Determination of the strain along [11-20] under uniaxial stress at which SiGe (wurtzite) attains a specified mean nearest-neighbour distance

A value of the strain along [11-20] under uniaxial stress is sought for which SiGe (wurtzite) has a mean nearest-neighbour distance of 2.3830 Å, within 0.0005 Å. The mean nearest-neighbour distance is calculated with PET-OMAD-S using UPET. Runs are limited to the following settings: -1.2, 0, +1.2 and +2.4 %.

The search is begun at 0 %, where 2.3925 Å is found.

Because stretching a crystal usually moves its atoms apart, a value that is too high indicates on which side the search should continue. Accordingly, -1.2 % is tried next, and 2.3833 Å is obtained. The tolerance is met, and no further runs are needed. In all, two runs were made.